At what biaxial strain in the (001) plane does the maximum zone-centre phonon frequency without LO shift of CsSnI2Br (P4/mmm) come to 68.55 cm⁻¹, within 0.60 cm⁻¹? Calculations with LDA in VASP answer this. The available settings are limited to 0, +0.8, +1.6 and +2.4 %.

Our first try is at 0 %, which gives 79.86 cm⁻¹. The value from the first run, made at one end of the range of settings, is too high. The remaining candidates all lie on one side of it. Taking +0.8 % next, we get 78.70 cm⁻¹. Still short of the target, though closer. Going further, to +1.6 %, we obtain 77.11 cm⁻¹. The step was in the right direction, so we keep going and run at +2.4 %. The result is 68.54 cm⁻¹. This lies within the tolerance around the target of 68.55 cm⁻¹, and the search stops after four runs. To hit 68.55 cm⁻¹ exactly, interpolation between the runs suggests a setting of about +2.399 %.

The following table gathers every run described so far, listed in the order they were made.

| strain (%) | max. phonon at Γ, no LO shift (cm⁻¹) |
|---|---|
| 0 | 79.86 |
| 0.8 | 78.70 |
| 1.6 | 77.11 |
| 2.4 | 68.54 |